The aim is to find the thickness of a film with (100) faces at which the surface energy of VO2 (Pnma) reaches 0.584 J/m², within 0.004 J/m². Calculations with r2SCAN in the unnamed code are used to answer this. Only the settings 4.6, 9.3, 13.9 and 18.5 Å were available for the runs.

At 13.9 Å, the first calculation gives a value of 0.503 J/m². The value is below the target. Since one run alone does not indicate the direction, a second calculation follows at 9.3 Å, yielding 0.527 J/m².

Since the change was in the right direction but too small, the next calculation goes further, to 4.6 Å, and gives 0.586 J/m². Since this falls within the tolerance, the search is finished.

Each run mentioned above appears in the table that follows, in the order in which it was performed.

| thickness (Å) | surface energy (J/m²) |
|---|---|
| 13.9 | 0.503 |
| 9.3 | 0.527 |
| 4.6 | 0.586 |